Which of 10 crystals with the wurtzite structure has a minimum direct gap of 1.759 eV, within 0.060 eV? To find out, the minimum direct gap is calculated with rev-vdW-DF2 in VASP, one candidate at a time. Earlier calculations already provide the mean nearest-neighbour distance of each candidate, listed in the table below.

\begin{tabular}{lr}
\hline
candidate & mean nearest-neighbour distance (Å) \\
\hline
CdSe & 2.664 \\
AlSb & 2.684 \\
ZnO & 1.989 \\
GeSe & 2.613 \\
SiC & 1.890 \\
PbO & 2.362 \\
GeTe & 2.818 \\
GeS & 2.478 \\
SnSe & 2.873 \\
CdTe & 2.843 \\
\hline
\end{tabular}

Earlier results for crystals with the wurtzite structure offer a useful guide: among them, a larger mean nearest-neighbour distance mostly goes with a smaller minimum direct gap. That pattern shapes the choice of which candidate to try.

For SnSe, the first crystal tried, the result is 0.677 eV. That is too low, so the next candidate should have a smaller mean nearest-neighbour distance: GeS, with 2.478 Å. It gives 1.376 eV. Drawing a straight line through the two latest results suggests a mean nearest-neighbour distance of roughly 2.262 Å. The nearest remaining candidate is PbO, at 2.362 Å, which yields 2.042 eV. The search closes here with nothing found. The results so far, read together with the rule that guided each choice, place the wanted mean nearest-neighbour distance between 2.362 Å and 2.478 Å. No candidate left to try lies in that range, and the closest any result came was PbO's 2.042 eV.